Finding a crystal with the wanted mean nearest-neighbour distance among crystals of three elements

The aim is to find, among 16 crystals of three elements, one whose mean nearest-neighbour distance is 2.655 Å to within 0.030 Å. Each candidate is calculated in turn with rVV10, using the unnamed plane-wave code. The following table gives the known mean atomic mass of each candidate.

\begin{tabular}{lr}
\hline
candidate & mean atomic mass (u) \\
\hline
SnAsBr (P3m1) & 91.18 \\
Ga2PN (P-6m2) & 46.11 \\
Sn2TeSe (Pmc2\_1) & 111.00 \\
BiTeBr (P6\_3mc) & 138.83 \\
Sn4Se7S (P3m1) & 88.31 \\
Ga2GeTe4 (R3m) & 103.21 \\
ZnCuO2 (P4mm) & 40.23 \\
TiZnTe4 (P2/m) & 103.94 \\
ZnPb2Cl6 (I4/mmm) & 76.94 \\
Al4BiSb3 (I4mm) & 85.27 \\
NbPt3S8 (P-3m1) & 77.89 \\
Ga2Ge2S5 (P-3m1) & 49.45 \\
PtTeSe (P-3m1) & 133.88 \\
VSnS4 (P2/m) & 49.65 \\
PtMo3Te8 (Pmm2) & 125.31 \\
CdHg3O4 (Pm) & 97.27 \\
\hline
\end{tabular}

Past results for crystals of three elements point the way: a higher mean atomic mass has mostly come with a larger mean nearest-neighbour distance, and the choice follows from that. To start, we calculate Ga2GeTe4 and get 2.841 Å. Being too high, this points towards a lower mean atomic mass. The candidate Al4BiSb3, with a mean atomic mass of 85.27 u, gives 2.811 Å. The result is too high, so the next mean atomic mass should be lower. ZnPb2Cl6 has 76.94 u. It gives 2.678 Å. With that, the crystal we were after is found, after three runs.